## Finding the pressure that gives Li3Sb (Fm-3m) a target lattice parameter a

Which pressure gives Li3Sb (Fm-3m) a lattice parameter a of 6.4031 Å, to within 0.0100 Å? Runs with PBEsol in Quantum ESPRESSO 7.5 settle the question. Only the settings 0, 1.5, 3 and 4.5 GPa are available for runs.

At 0 GPa, the first calculation yields 6.4908 Å. The current value is too high. From physics we know that pressure usually shortens the lattice parameters, so 1.5 GPa is the sensible next choice. It yields 6.3985 Å. With this result the search is complete.